### Screening crystals that contain sodium for a prescribed electronic permittivity

The aim is to find, among 13 crystals that contain sodium, a crystal whose electronic permittivity is 2.953 within 0.100. Each candidate is calculated in turn with PBE in VASP.

Previous calculations give the band gap of all candidates. They are shown in the following table.

```
candidate           band gap (eV)
NaLi3TiSe4 (P-43m)           2.17
K3NaCr2O8 (P-3m1)            2.91
NaAgCl2 (P4/mmm)             1.36
NaHO (P2_1/m)                2.85
K3NaTe2 (P-4m2)              2.03
NaNO3 (R-3c)                 2.98
Na2SO4 (Fddd)                4.95
Na2PtO2 (Immm)               1.40
KNaTaNbO6 (F-43m)            1.84
NaYbSe2 (R-3m)               1.95
NaBF4 (Cmcm)                 7.83
Na3LiBr4 (Pm-3m)             4.19
Cs2NaLaCl6 (Fm-3m)           4.72
```

Earlier results for crystals that contain sodium show that those with a larger band gap mostly have a lower electronic permittivity. This guides the choice among the candidates. The first candidate is Na2SO4, with an electronic permittivity of 2.227. The value lies below the target. The next choice is Na3LiBr4, with a smaller band gap of 4.19 eV. It gives 2.935. This crystal is the one that was sought. Its value matches the target of 2.953 within the tolerance.